Among 9 crystals that contain copper, a crystal with a Debye temperature of 409.45 K is sought, with a tolerance of 10.00 K. Each candidate is calculated in turn, using SevenNet-l3i5+D3(BJ) in SevenNet. The table below lists the mean nearest-neighbour distance for each candidate. The values come from earlier calculations.

| candidate | structure | mean nearest-neighbour distance (Å) |
|---|---|---|
| Ga2InCuO4 | P-6m2 | 1.9871 |
| InCu2BSe4 | I-4 | 2.2333 |
| Cr2CuAgO4 | C2/m | 1.9552 |
| AlGaCu2O4 | P2/m | 1.8841 |
| AlInCu2O4 | P2/m | 1.8957 |
| AlInCu2O4 | Imm2 | 1.8969 |
| AlInCu2O4 | C2/m | 1.8984 |
| CeCuSnH | P-3m1 | 2.1738 |
| AlGaCu2O4 | P-3m1 | 1.8856 |

Within crystals that contain copper, earlier results show a trend. Those whose mean nearest-neighbour distance is larger mostly have a Debye temperature that is lower. This trend guides which candidate is taken next.

AlGaCu2O4 (P-3m1) is calculated first. The result is 514.17 K.

Since the result is too high, Ga2InCuO4 is chosen next for its larger mean nearest-neighbour distance of 1.9871 Å. It yields 405.70 K.

This value is within the tolerance. The search thus ends after two runs with this crystal.